Selection of a crystal by bulk modulus among crystals of space group P-43m

To identify a crystal with a bulk modulus of 56 GPa (tolerance 1 GPa) among 9 crystals of space group P-43m, candidates were calculated sequentially with WC in SIESTA.

Values of mean nearest-neighbour distance for each candidate, from earlier calculations, are listed below.

| candidate | mean nearest-neighbour distance (Å) |
|---|---|
| Si3Bi4 | 2.736 |
| Hg4Te3S | 2.653 |
| ZnCd3S4 | 2.421 |
| ZnCd3Se4 | 2.538 |
| ZnCd3Te4 | 2.722 |
| ZnCd3O4 | 2.061 |
| Si3As4 | 2.421 |
| AlIn3P4 | 2.458 |
| Si5Sn3 | 2.479 |

The selection uses a trend from earlier results for crystals of space group P-43m: where the mean nearest-neighbour distance is larger, the bulk modulus is mostly lower. The first candidate is ZnCd3O4. Its bulk modulus comes out as 119 GPa. Since the value is above the target, Hg4Te3S is chosen next for its larger mean nearest-neighbour distance of 2.653 Å. It yields 56 GPa. This is the required crystal. The search is complete after two runs.